Calculations with PBE in VASP 6.6.1 are used to find which of 9 crystals of the CsCl type that contain ruthenium has an elastic constant C12 of 158.3 GPa. Candidates are taken one by one, and a deviation of up to 2.0 GPa is accepted. Known values of the formation energy, from earlier calculations, are listed for each candidate below.

| candidate | formation energy (eV/atom) |
|---|---|
| FeRu | 0.1776 |
| AlRu | -0.6465 |
| RuSi | -0.6257 |
| ZrRu | -0.6470 |
| ScRu | -0.5061 |
| MnRu | 0.0219 |
| GaRu | -0.2694 |
| RuGe | -0.2247 |
| HfRu | -0.7952 |

In crystals of the CsCl type that contain ruthenium, as earlier results show, the elastic constant C12 mostly rises with the formation energy: a higher formation energy goes with a higher elastic constant C12. This guides the search.

The search starts with RuSi, which gives 132.8 GPa. The value lies below the target, so the next candidate needs a higher formation energy. GaRu, with -0.2694 eV/atom, gives 156.9 GPa. That settles it: this is the crystal that was looked for.